Question: at which pressure does the mean nearest-neighbour distance of SrBi2O6 (P-31m) reach 2.157 Å, within 0.002 Å? Calculations with r2SCAN in VASP answer it. Runs are possible only at the following settings: 0, 2.5, 5 and 7.5 GPa.

The first run, at 0 GPa, gives 2.168 Å. 2.5 GPa is chosen next, because the value is too high and pressure usually brings the atoms closer together. It gives 2.156 Å. This lies within the tolerance of the target, so no further run is needed. Total: two runs.